Selecting from crystals that contain gallium a crystal of given band gap

To identify, among 13 crystals that contain gallium, a crystal with a band gap of 3.229 eV to within 0.100 eV, WC calculations in Quantum ESPRESSO are carried out for one candidate after another. Before these calculations, the structures were relaxed using r2SCAN.

The mean atomic mass is already known for every candidate and is listed in the following table.

```
candidate    structure  mean atomic mass (u)
GaIn5P6          P-4m2                 69.14
Ga2AsN            P3m1                 57.09
GaIn5Sb6         P-4m2                114.53
GaBSbN          Pmn2_1                 54.08
V4GaS8           F-43m                 40.77
Ga2InAgS4         I4/m                 61.30
GaCuW2O8            P2                 52.41
Sc3Al3Ga2P8       Cmm2                 37.69
Al3Ga5N8          P3m1                 33.85
ScGaO3            R-3c                 32.54
ScGa2InN4         P4mm                 44.41
Ga3As2P          I-4m2                 65.00
AlGa3TlAs5         R3m                 81.51
```

Among crystals that contain gallium, a higher mean atomic mass has generally gone together with a smaller band gap in earlier results. The search makes use of this. The calculation for GaIn5P6, the first candidate, yields 0.553 eV. The value lies below the target, and ScGaO3, whose mean atomic mass of 32.54 u is lower, is tried next. The result is 3.205 eV. The target of 3.229 eV is matched to within the tolerance, and the search among the crystals stops here.